**Pressure as a control on the volume per atom of MoTe4Br (P-1)**

Goal: a volume per atom of 28.408 Å³ for MoTe4Br (P-1), within 0.200 Å³, by choice of pressure. The runs are done with r2SCAN+rVV10 in VASP 6.6.1. The choice of settings is limited to 0, 1, 2 and 4 GPa.

At 0 GPa, the first calculation yields 30.656 Å³. It is known that pressure lowers the volume per atom. The value so far is too high, so the next run uses 1 GPa, with a result of 29.447 Å³. A straight line through the last two points hits the target at about 1.9 GPa. At 2 GPa, the closest available, we obtain 28.548 Å³. The result lies within the tolerance, and the target of 28.408 Å³ is met after three runs.